Calculations with LAK in VASP are used to search 9 crystals that contain phosphorus. The target is a band gap of 0.85 eV, with a tolerance of 0.05 eV. One candidate is calculated at a time. Each structure had first been relaxed with a different method, rev-vdW-DF2.

We already know the mean atomic mass of all candidates. It is listed below.

```
candidate  structure  mean atomic mass (u)
B2PN           P-3m1                  16.7
SiPbP2          P3m1                  74.3
BaSnPCl          R3m                  80.6
BP             P-6m2                  20.9
HgPI2N          Amm2                  99.9
B2PN            P3m1                  16.7
Al3B3PN5        Amm2                  17.9
WPF            P-6m2                  77.9
SiPbSbP          R3m                  97.0
```

Among crystals that contain phosphorus, a higher mean atomic mass mostly goes with a larger band gap. We use this to guide the search. First, B2PN (P3m1) is calculated. Its band gap is 0.00 eV. The value is too low. A higher mean atomic mass is called for, so SiPbP2 comes next (74.3 u). The result is 0.63 eV. Drawing a straight line through the last two points, we expect the target at a mean atomic mass of roughly 94.4 u. We take SiPbSbP (97.0 u), the nearest remaining. The result is 0.86 eV. The search is complete after three runs. This is the crystal sought.